We have 14 crystals of two elements and want the one with a c-axis lattice thermal conductivity at 300 K of 89.8 W/(m K), allowing 5.0 W/(m K). The c-axis lattice thermal conductivity at 300 K is calculated with r2SCAN in VASP for one candidate at a time.

For each candidate, the transverse speed of sound is known from earlier calculations, as shown in the table.

```
candidate        transverse speed of sound (km/s)
SiC (P6_3mc)                                  8.0
MoN2 (P6_3/mmc)                               5.5
SnO2 (rutile)                                 3.8
Si5Ge (P3m1)                                  4.9
Si7Ge (I-42m)                                 5.0
SiO2 (P3_221)                                 4.1
SnO2 (I4_1/amd)                               3.0
MgTe (wurtzite)                               1.9
MgTe (R3m)                                    1.9
Si5Sn (P3m1)                                  4.2
Al2O3 (R-3c)                                  6.5
Si7C (I-42m)                                  5.8
TeO3 (R-3c)                                   4.3
AlP (wurtzite)                                4.6
```

To choose the next candidate, we use a trend seen in earlier results for crystals of two elements: those with a higher transverse speed of sound mostly have a higher c-axis lattice thermal conductivity at 300 K.

Our first run is for TeO3, which gives 77.6 W/(m K).

The value is too low, so we choose AlP, which has a higher transverse speed of sound of 4.6 km/s. The calculation gives 89.4 W/(m K).

That is close enough to the target of 89.8 W/(m K), so the search ends with this crystal after two runs.